Screening crystals that contain selenium by band gap

Target: a band gap of 1.450 eV, within 0.090 eV. Candidates: 11 crystals that contain selenium. Each is calculated with r2SCAN in GPAW 26.7.0, one at a time. The crystal structures were relaxed beforehand with PBEsol.

Known values of the mean atomic mass for all candidates:

```
candidate   structure  mean atomic mass (u)
ZnAl2Se4          I-4                 62.18
TiAg4Se2S2    P-42_1m                 77.93
AlGaIn2Se6      P-6m2                 80.02
MgZnSe2           R3m                 61.91
SnPb2TeSe2       Imm2                136.44
LiIn2AuSe4        I-4                 93.68
LiGaSeS        Pmn2_1                 46.92
Na2SnSe3          P-1                 66.93
Zr2CuSe4       spinel                 80.27
Zn4TeSeS2        P3m1                 66.53
NaPTeSe           R3m                 65.13
```

Among crystals that contain selenium, earlier results link a higher mean atomic mass to a smaller band gap in most cases. We use this to choose. The first candidate is Na2SnSe3. Its band gap comes out at 1.546 eV. The value is above the target, so we pick a higher mean atomic mass. TiAg4Se2S2 has 77.93 u and gives 1.401 eV. This meets the target of 1.450 eV. The search ends here.